# Screening crystals of space group P1 for a prescribed transverse speed of sound

Calculations with PET-OMat-S in UPET are used to search 11 crystals of space group P1 for one with a transverse speed of sound of 3.656 km/s, within 0.080 km/s. Only one candidate is calculated at a time. The mean nearest-neighbour distance of each candidate is known from earlier calculations and is listed in the table below.

| candidate | mean nearest-neighbour distance (Å) |
|---|---|
| Si8GeSn3 | 2.4249 |
| Fe4SbAs3S4 | 2.2647 |
| Si3Ge2Sn2PbC4 | 2.0709 |
| MgZn3Si4N8 | 1.8307 |
| Al6GaBP8 | 2.2549 |
| Al2Ga2Se3S3 | 2.3176 |
| HfMn3Fe3Si4Ge2 | 2.4343 |
| HfTiV2O8 | 1.9119 |
| AlGa3Sb2As2 | 2.5421 |
| Mg4HfSi2SnN8 | 1.8789 |
| Cd2GeSnAs4 | 2.5505 |

Earlier results for crystals of space group P1 show a tendency for a larger mean nearest-neighbour distance to go with a lower transverse speed of sound, and this tendency guides the search.

1. For MgZn3Si4N8, taken first, the transverse speed of sound comes out as 5.142 km/s.
2. A value above the target calls for a crystal with a larger mean nearest-neighbour distance. The choice falls on Al6GaBP8 (2.2549 Å), which yields 4.520 km/s.
3. This is too high, so a crystal with a larger mean nearest-neighbour distance is taken next: HfMn3Fe3Si4Ge2, whose mean nearest-neighbour distance is 2.4343 Å. It gives 3.627 km/s.

This result is within the tolerance of the target, so the search among the crystals is complete.